**Reaching a target volume per atom in WMo3N4 (P6_3mc) by adjusting the pressure**

The question is at which pressure the volume per atom of WMo3N4 (P6_3mc) reaches 9.721 Å³, within 0.009 Å³. Calculations with PBEsol in the unnamed plane-wave code are used to answer it. The accessible settings are limited to 0, 2.5, 5 and 7.5 GPa.

At 0 GPa, the first calculation gives 9.851 Å³. The value so far is too high. It is known that pressure lowers the volume per atom. The next run therefore uses 5 GPa, which gives 9.723 Å³. This lies within the tolerance of the target, and the search ends.